## Finding the share of Sn replaced by Ti at which SnO2 (rutile) reaches a target lattice parameter c

We look for the share of Sn replaced by Ti that brings the lattice parameter c of SnO2 (rutile) to 3.22 Å (tolerance 0.01 Å), using MACE-MPA-0+D3(BJ) in MACE. Runs are possible only at 0, 25, 50, 75 and 100 %.

The first run, at 25 %, gives 3.16 Å. The value is too low. To learn which way it moves, we run at 50 % as well and obtain 3.10 Å. The change goes the wrong way. On the other side, at 0 %, the value is 3.22 Å. The value falls within the tolerance. No further run is needed.